Among 15 crystals of three elements, we seek one whose maximum instantaneous d-shell moment is 1.07 μB within 0.07 μB, calculating candidates one by one with PBEsol+DMFT in w2dynamics 1.1.5 on the bands of Quantum ESPRESSO 7.5. All structures were first relaxed with r2SCAN and then used for these calculations. The calculations assume a paramagnet at 600 K.

Earlier calculations provide the maximum lasting d-shell moment of all candidates, as summarized below.

\begin{tabular}{lr}
\hline
candidate & max. lasting moment of a d shell (μB) \\
\hline
GaMo2C (R3m) & 0.089 \\
Ca2Co2O5 (P4/mmm) & 1.981 \\
Fe2Co3Ge (P-3m1) & 2.556 \\
CaNi4O8 (R-3m) & 1.768 \\
TiSnS4 (I-4) & 0.000 \\
MgNiSb (half-Heusler) & 0.057 \\
MgTiPt2 (P4/mmm) & 0.285 \\
NiTeSe (P3m1) & 0.068 \\
AlCoGe (P4/nmm) & 0.116 \\
Ba2PdF6 (I4/mmm) & 1.819 \\
HfRhP (half-Heusler) & 0.025 \\
Ba2NiF6 (I4/mmm) & 1.927 \\
HfTiPd6 (P4/mmm) & 0.329 \\
NiSiGe (P4/mmm) & 0.049 \\
BiFeO3 (R3c) & 4.685 \\
\hline
\end{tabular}

The choice is guided by earlier results for crystals of three elements: in these, a larger maximum lasting d-shell moment mostly comes with a larger maximum instantaneous d-shell moment.

MgNiSb comes first and gives 0.90 μB.

Since the result falls short of the target, the next choice is HfTiPd6, whose maximum lasting d-shell moment of 0.329 μB is larger. It yields 1.61 μB.

With the result above the target, the search moves to a smaller maximum lasting d-shell moment and takes NiTeSe (0.068 μB), which gives 1.04 μB.

This crystal is the one sought, which ends the search after three runs.